Finding the biaxial strain in the (110) plane that gives LaSbTe (P4/nmm) a set in-plane stress

We calculate the in-plane stress of LaSbTe (P4/nmm) with PBE in VASP at several values of the biaxial strain in the (110) plane until it equals -2.15 GPa within 0.20 GPa. The search is restricted to the settings -1.6, -0.8, +0.8 and +1.6 %.

The run at +1.6 % comes out at 1.86 GPa. Because more stretching needs more tensile stress, a value that is too high calls for -0.8 %. Result: -1.09 GPa.

A linear estimate puts the target at about -1.66 %, so -1.6 % is next and gives -2.28 GPa. The result is close enough to -2.15 GPa, so the search is complete after three runs.